This part asks at which biaxial strain in the (0001) plane the volume per atom of TiMn2 (P6_3/mmc) comes to 12.42 Å³, with a tolerance of 0.02 Å³. To answer this, calculations were run with PBE in VASP 6.6.1. It should be kept in mind that runs are possible only at -2, -1, 0, +1 and +2 %.

At 0 %, the first calculation gives 12.60 Å³.

At this stage the value is too high. Since stretching a crystal usually gives it more volume, the search moved to −1 %, and the calculation there gave 12.47 Å³.

The direction was right, but the step was not large enough, so −2 % is tried next and gives 12.35 Å³.

The target of 12.42 Å³ lies between the results for −2 % and −1 %, which are neighbouring settings, but neither result is within the tolerance. The closest is −1 %, with 12.47 Å³. A straight line between the two results reaches the target at about −1.4 %.

Below, the runs are shown together in one table, in the same order as they were carried out.

| strain (%) | volume per atom (Å³) |
|---|---|
| 0 | 12.60 |
| −1 | 12.47 |
| −2 | 12.35 |